The target is a maximum zone-centre vibration frequency of 177.1 cm⁻¹ (within 3.0 cm⁻¹) for Ag (fcc). Calculations with PBEsol in VASP 6.6.1 locate the required share of Ag replaced by Pd. Within this study, simulations are restricted to 0, 25, 50, 75 and 100 %.

Starting from 100 %, the result is 226.6 cm⁻¹. An initial calculation at the limit of the range gave a value above the target. Only settings in one direction are therefore left, and 75 % follows with 219.9 cm⁻¹.

Still short of the target after a step in the right direction, the search continues at 50 %, yielding 205.1 cm⁻¹. Following a straight line through the latest pair of runs points to roughly 3 %. The calculation at 0 % returns 175.1 cm⁻¹. Since this matches the target of 177.1 cm⁻¹ within the tolerance, no further runs are needed.